Tuning the volume per atom of Ga4AsP3 (Cm) by strain along [010] under uniaxial stress

For Ga4AsP3 (Cm), the strain along [010] under uniaxial stress is varied until the volume per atom comes within 0.03 Å³ of 20.56 Å³, with each setting calculated in UPET at the PET-OMAD-S level. The available settings are limited to -3, -1.5, 0, +1.5 and +3 %, and no runs are possible at other values.

A first calculation at 0 % yields 20.71 Å³. So far the result is too high. It is known that stretching a crystal usually gives it more volume. The search is therefore moved to −3 %, and 20.38 Å³ is obtained.

A linear estimate places the target at about −1.4 %. Since −1.5 % is the nearest setting available, the next run is made there, with a result of 20.55 Å³. At −1.5 %, the calculated value of 20.55 Å³ is sufficiently close to the target, so no further runs are needed.